The task is to find, among 11 crystals of space group R-3 that contain oxygen, a crystal whose minimum direct gap is 8.03 eV within 0.20 eV. Calculations with HSE06 in VASP treat one candidate after another. Each crystal structure had been relaxed with PBEsol beforehand.

The candidates and their known mean atomic masses are as follows.

| candidate | mean atomic mass (u) |
|---|---|
| ScGaO3 | 32.54 |
| La2ZnNiO6 | 49.79 |
| ScInO3 | 41.55 |
| Al2O3 | 20.39 |
| MgTiO3 | 24.03 |
| TiMnO3 | 30.16 |
| NaSbO3 | 38.55 |
| MgSiO3 | 20.08 |
| ScInBi2O6 | 67.37 |
| ScAlO3 | 23.99 |
| InAgGe2O6 | 46.39 |

The choice of candidate follows a pattern seen earlier for crystals of space group R-3 that contain oxygen. Where the mean atomic mass is higher, the minimum direct gap is mostly smaller.

For InAgGe2O6, calculated first, the result is 2.87 eV. The result is below the target. We turn to MgSiO3, whose mean atomic mass is lower at 20.08 u, and obtain 8.11 eV. MgSiO3 reaches 8.11 eV, which meets the target of 8.03 eV. This took two runs in total.